For NbWS4 (Pm), the lattice parameter b is to be brought to 3.29 Å within 0.01 Å by choosing the share of S replaced by Se. Runs use PBE+D3(BJ) in VASP 6.6.1. The available settings are 0, 25, 50, 75 and 100 %, and no others.

Starting at 75 %, the value comes out at 3.32 Å. That is too high, and one run does not show which way to go. A second run at 25 % gives 3.26 Å. A straight line through the last two runs reaches the target at about 50 %. The nearest available setting, 50 %, gives 3.29 Å. This is close enough, and the search ends.

Table of runs, in order of calculation.

| share replaced (%) | b (Å) |
|---|---|
| 75 | 3.32 |
| 25 | 3.26 |
| 50 | 3.29 |